# A screen of crystals that contain indium for a given mean nearest-neighbour distance

The aim is to find, among 10 crystals that contain indium, one with a mean nearest-neighbour distance of 2.10 Å (tolerance 0.02 Å). Candidates are calculated one by one using RPBE+D3 in VASP 6.6.1.

The mean atomic mass of each candidate is already known and is listed below.

| candidate | structure | mean atomic mass (u) |
|---|---|---|
| GaInS2 | Pmn2_1 | 62.2 |
| InB3P4 | P-43m | 33.9 |
| In2SbP | P3m1 | 95.6 |
| InB3Sb4 | P-43m | 79.3 |
| AlInAs2 | Pmn2_1 | 72.9 |
| InAlSb2 | P-4m2 | 96.3 |
| InN | zinc blende | 64.4 |
| AlInSbP | R3m | 73.6 |
| InAlSb2 | Pmn2_1 | 96.3 |
| AlGaIn2Se6 | P-6m2 | 80.0 |

The choice was guided by earlier results for crystals that contain indium: where the mean atomic mass is higher, the mean nearest-neighbour distance is mostly larger as well.

1. Starting with AlInSbP, the calculated mean nearest-neighbour distance is 2.57 Å.
2. As the result exceeds the target, the next candidate has a lower mean atomic mass. InB3P4 (33.9 u) yields 2.10 Å.

This crystal is therefore the one sought, and the search ends here.